## Finding a suitable elastic constant C13 among crystals that contain lead

Here the question is which of 12 crystals that contain lead reaches an elastic constant C13 of 40.5 GPa, within 4.0 GPa. The candidates are calculated with PET-OMat-S in UPET 0.3.1, one at a time. The following table shows the mean nearest-neighbour distance of the candidates, as found in earlier calculations.

| candidate | structure | mean nearest-neighbour distance (Å) |
|---|---|---|
| ScTaPd2Pb2 | R3m | 2.7343 |
| SiSn2Pb5 | P3m1 | 2.8770 |
| SnPbSe2 | P4/mmm | 3.0716 |
| PbS | rock salt | 3.0015 |
| Pb5TeS4 | R-3m | 3.0390 |
| Cu2PbPN | P4/mmm | 2.2528 |
| Si5PbN8 | R-3m | 1.8688 |
| Si6PbC7 | I-4m2 | 1.9278 |
| Si5PbN8 | I-4 | 1.7698 |
| Sc2Pd2Pb | P4/mbm | 2.8436 |
| Ge5Pb3 | P3m1 | 2.6288 |
| SiGe2Pb | P-4m2 | 2.5450 |

The choice is guided by earlier results for crystals that contain lead. In these, a larger mean nearest-neighbour distance mostly comes with a lower elastic constant C13.

We begin with Pb5TeS4. Its elastic constant C13 comes out as 36.4 GPa. That is too low, so the next candidate should have a smaller mean nearest-neighbour distance: PbS, at 3.0015 Å. It gives 38.6 GPa. With this result the search ends: this crystal is the one that was looked for.